Matching a set value of minimum optical phonon frequency in a screen of crystals that contain caesium

It was to be determined which of 12 crystals that contain caesium has a minimum optical phonon frequency of 24 cm⁻¹ within 3 cm⁻¹. Candidates were calculated one after the other using Quantum ESPRESSO 7.5 at the PBEsol level.

From earlier calculations, the following values of bulk modulus are available for the candidates.

| candidate | structure | bulk modulus (GPa) |
|---|---|---|
| CsNbO3 | P4mm | 68.8 |
| CsCdBr3 | cubic perovskite | 29.6 |
| Cs3NbO8 | I-42m | 30.1 |
| CsGeCl3 | R3m | 13.2 |
| CsZnF3 | cubic perovskite | 77.4 |
| CsLaS2 | R-3m | 40.4 |
| Cs2HgSe | Heusler | 16.4 |
| CsRbICl | P4mm | 10.3 |
| Cs2LiAlH6 | Fm-3m | 28.1 |
| Cs4TiSe4 | P-43m | 13.0 |
| Cs2NiF6 | Fm-3m | 18.3 |
| CsYTe2 | R-3m | 29.6 |

For crystals that contain caesium, it was found earlier that the minimum optical phonon frequency is mostly higher where the bulk modulus is higher. This trend is used in selecting candidates. A first calculation for CsZnF3 gave 116 cm⁻¹. The value exceeds the target. Accordingly, CsRbICl, whose bulk modulus is lower at 10.3 GPa, was calculated next and yielded 24 cm⁻¹. This crystal is therefore the one that was sought, and the search is ended.